The biaxial strain in the (010) plane at which Ta3NbS8 (Pmm2) reaches a chosen strain normal to the plane

At which biaxial strain in the (010) plane does the strain normal to the plane of Ta3NbS8 (Pmm2) reach 0.24 %, within 0.04 %? To answer this I ran calculations with PBE+D3(BJ) in GPAW. Please keep in mind that the runs are restricted to -1, -0.5, +0.5 and +1 %.

The calculation at -1 %, the first of the series, gave 0.34 %.

It is known that a crystal that is stretched in a plane usually gets thinner across it. As the value was too high, the next run used +0.5 %, and the result was -0.20 %.

A linear estimate based on the last two runs gives about -0.72 %, so I took the nearest available setting, -0.5 %. It gave 0.22 %.

With this result the target is met within the tolerance, after three runs.